# Selection from crystals that contain indium by band gap

Calculations with HSE03 in the unnamed code are performed on one candidate at a time to find which of 14 crystals that contain indium has a band gap of 1.256 eV, within 0.200 eV. Prior to these calculations, the structures were relaxed with r2SCAN.

For all candidates the mean atomic mass is available beforehand, as given below.

```
candidate,structure,mean atomic mass (u)
Zn3GaInO6,R3m,43
AlGaIn4N6,Cm,53
AlGa3InP5,R3m,51
Sc3In2N5,Immm,43
AlIn6As7,Cm,89
AlGa2In3Sb6,Cm,103
AlGa2In3N6,Cm,50
Al3In2N5,Immm,38
Sc2GaInO6,R3,37
LaIn2,Imma,123
Sc4InBN6,P3m1,32
Y3In2N5,Immm,57
Sc2AlInO6,R3,33
Sr2NbInO6,P4/mmm,48
```

The choice of candidates was guided by earlier results for crystals that contain indium, according to which those with a higher mean atomic mass mostly show a smaller band gap.

A value of 1.870 eV is found for the first candidate, Sc3In2N5. This result is too high, so a crystal with a higher mean atomic mass is taken next: AlGaIn4N6, with a mean atomic mass of 53 u. It gives 1.320 eV. This crystal meets the target within the tolerance and is thus the one being looked for.